Calculations with PET-OMAD-S in UPET, one candidate at a time, look for a transverse speed of sound of 1.780 km/s within 0.050 km/s among 11 crystals of space group C2 that contain sulfur. Known volumes per atom of the candidates, taken from earlier calculations, are listed below.

```
candidate	volume per atom (Å³)
Zn2Cu4SiGeS8	17.86
Ga4Cu2P2SeS3	19.38
Cd6TeSe3S2	27.84
Sc2BiSbS4	23.36
AlGa3Ag4S8	20.88
Li2In4Bi2SeS3	27.44
Li2In4Bi2Se3S	28.79
ZnHgSiSe2S2	22.61
BeAg2SiS4	18.77
Hg6TeSe3S2	28.47
Zn2Cd4Te4SeS	29.33
```

Previous results for crystals of space group C2 that contain sulfur mostly pair a larger volume per atom with a lower transverse speed of sound, and candidates are chosen accordingly.

Starting with ZnHgSiSe2S2: transverse speed of sound 1.955 km/s.

The result is too high, which points to a larger volume per atom. The next candidate is therefore Sc2BiSbS4, with a volume per atom of 23.36 Å³, and it gives 1.915 km/s.

Above the target, so a larger volume per atom is tried next. Li2In4Bi2SeS3, at 27.44 Å³, gives 1.470 km/s.

No match found. The wanted crystal should have a volume per atom from 23.36 Å³ to 27.44 Å³, and none of the remaining candidates lies there. The nearest result was that of Sc2BiSbS4, 1.915 km/s.